Among 9 crystals of space group I4/mmm, which one has a transverse speed of sound equal to 6.6 km/s, to within 0.1 km/s? We answer this by calculating the transverse speed of sound of candidates in turn, using HSE06 in the unnamed plane-wave code. For each candidate the mean nearest-neighbour distance has been calculated before, and the values are listed in the table.

| candidate | mean nearest-neighbour distance (Å) |
|---|---|
| V2Ga | 2.546 |
| NbAl5Ni2 | 2.482 |
| Ti3VC4 | 2.117 |
| ZrCo2Si2 | 2.342 |
| InNi3 | 2.573 |
| Ti3C2N | 2.125 |
| NbAl5Ir2 | 2.586 |
| Hf3C2N | 2.290 |
| Zr3C2N | 2.313 |

Previous results for crystals of space group I4/mmm suggest that a larger mean nearest-neighbour distance generally accompanies a lower transverse speed of sound. The choice of candidate is guided by this.

The first candidate is NbAl5Ni2, whose transverse speed of sound comes out at 4.3 km/s. The result is below the target. The next candidate should have a smaller mean nearest-neighbour distance, and Ti3C2N, at 2.125 Å, gives 6.7 km/s. That matches the target of 6.6 km/s, so this crystal is the one sought.